**Finding the strain along a shortest lattice vector under uniaxial stress that gives Bi2Te2S (single layer) the wanted electron affinity**

The task is to find out at which strain along a shortest lattice vector under uniaxial stress the electron affinity of Bi2Te2S (single layer) equals 4.727 eV, within 0.020 eV, using calculations with PBE in VASP 6.6.1. One practical point before we go on: calculations can be done only at 0, +1.2, +2.4 and +3.6 %.

The first run, at 0 %, gives 4.535 eV. Here is what we know so far: the first run used the end of the range, and its value is too low. The remaining settings all lie on one side of it. Trying +2.4 % next, we get 4.692 eV.

The last step went the right way but not far enough, so we go further, to +3.6 %. This gives 4.776 eV. Neither +2.4 % nor +3.6 % gets within the tolerance, even though the target of 4.727 eV lies between their results and no setting lies between them. We take +2.4 % as the closest, with 4.692 eV. For a rough idea, a straight line between the two results meets the target at about +2.9 %.

For an overview, the following table collects all the runs in the order they were carried out.

```
strain (%)  electron affinity (eV)
0                            4.535
2.4                          4.692
3.6                          4.776
```